We look for a crystal with an elastic constant C33 of 80.7 GPa, give or take 10.0 GPa, among 9 crystals of space group P6_3/mmc. The calculations use LDA in SIESTA 5.4.2 and are done for one candidate at a time.

The table below lists the formation energy for each candidate, taken from earlier calculations.

```
candidate  formation energy (eV/atom)
Na3Sb                           -0.48
ScInSe3                         -1.01
NaTaO2                          -2.69
WMoN2                           -0.92
NaAuSe                          -0.47
InTe                            -0.17
LiTaO2                          -2.85
CdSe                            -0.45
BaInP                           -0.62
```

Earlier calculations on crystals of space group P6_3/mmc show that the elastic constant C33 mostly decreases as the formation energy increases. This rule, which we apply only to crystals of space group P6_3/mmc, guides the choice.

Starting with Na3Sb, we find an elastic constant C33 of 54.2 GPa. Since the value is too low, we look for a lower formation energy. BaInP, at -0.62 eV/atom, gives 60.6 GPa. The value falls short, which points to a crystal with a lower formation energy. For WMoN2 (formation energy -0.92 eV/atom) the calculation yields 862.4 GPa. Let us take stock. The rule behind the search, applied to the results we have, says the wanted crystal should have a formation energy from -0.92 eV/atom to -0.62 eV/atom. Checking the untried candidates shows that none has a value there. The search therefore finishes without a match, and the closest result is still BaInP's, at 60.6 GPa.